We seek the thickness of a film with (110) faces for which the mean nearest-neighbour distance of MgHfN2 (I-42d) equals 2.0088 Å within 0.0030 Å. The calculations are done with PET-OMat-S using UPET. The set of possible settings was limited to 3.4, 5.1, 6.9 and 8.6 Å.

The starting point is 8.6 Å. It gives 2.0318 Å.

Since the first setting lies at one end of the range, a result that is too high leaves only one side open. The search moves to 5.1 Å. This run gives 2.0100 Å. The result falls within the tolerance. In total, the search took two runs.